Our aim was to tune the strain along [0001] under uniaxial stress until the band gap of CdS (wurtzite) came within 0.008 eV of 2.580 eV. All runs were done in VASP with HLE16. The structures we used were relaxed beforehand with a different method, r2SCAN. The calculations could be done at 0, +1, +2 and +3 % only.

The run at +1 % comes out at 2.602 eV. Since this is too high and we do not yet know which way the value changes, we also ran 0 %, which gives 2.638 eV.

Following a straight line through the two latest points, the target should be at roughly +1.6 %. At +2 %, the closest setting available, we get 2.561 eV. We could not find a setting that hits 2.580 eV within the tolerance. It sits between the results of the neighbouring settings +1 % and +2 %. Of these, +2 % comes closest with 2.561 eV. Drawing a straight line between them suggests the target would be reached at about +1.5 %.